This section searches 11 crystals of space group Fm-3m that contain tungsten for a volume per atom of 11.246 Å³, with a tolerance of 0.200 Å³. The calculations use PBEsol in Quantum ESPRESSO and proceed candidate by candidate. The mean atomic mass of every candidate is already known. The table lists it.

| candidate | mean atomic mass (u) |
|---|---|
| TaW3 | 183.1 |
| MgWPb2O6 | 71.9 |
| RbW3 | 159.2 |
| AlW3 | 144.6 |
| Pd7W | 116.1 |
| VW3 | 150.6 |
| Ni7W | 74.3 |
| NbW7C8 | 92.2 |
| NbW3 | 161.1 |
| TaCo6W | 89.8 |
| Sr2NiWO6 | 51.4 |

Earlier results for crystals of space group Fm-3m that contain tungsten show that those with a higher mean atomic mass mostly have a larger volume per atom. This trend guides the choice of the next candidate.

We begin with Ni7W, which gives 10.995 Å³. The value lies below the target. A higher mean atomic mass is called for, and TaCo6W, at 89.8 u, gives 11.321 Å³. This lies within the tolerance. This crystal is the one that was sought.